The question is at which strain along [11-20] under uniaxial stress the volume per atom of ZrTaN2 (P-6m2) equals 11.09 Å³, to within 0.01 Å³. It is answered by PET-MAD-S 1.6 calculations carried out in UPET. Runs are available only at the following settings: -2.25, -1.5, -0.75 and 0 %.

Starting at -0.75 %, the result is 11.14 Å³. As stretching a crystal usually gives it more volume, a value that is too high indicates on which side to continue. The next run uses -2.25 % and yields 11.04 Å³. Assuming a linear dependence between the last two runs gives -1.50 %. The closest setting available, -1.5 %, yields 11.09 Å³. This value lies within the tolerance around the target of 11.09 Å³, so the search stops here.